The aim here is to find the pressure at which KLaZr2O6 (I-42m) attains a density of 5.776 g/cm³, to within 0.007 g/cm³. The density is computed with LDA in Quantum ESPRESSO. It should be kept in mind that the calculations were restricted to 0, 1.5, 3 and 4.5 GPa.

Starting at 0 GPa, the result is 5.685 g/cm³. The current value is too low, and the physics offers a clear guide here: pressure raises the density. Following this, the search turns to 1.5 GPa, where the value is 5.733 g/cm³. The last two runs, joined by a straight line, point to roughly 2.8 GPa. At 3 GPa, the closest setting available, the value is 5.779 g/cm³. That result is close enough to the target, so no further runs are needed. In total the search took three runs.

The table below lists every run described above, in the order in which it was carried out.

| pressure (GPa) | density (g/cm³) |
|---|---|
| 0 | 5.685 |
| 1.5 | 5.733 |
| 3 | 5.779 |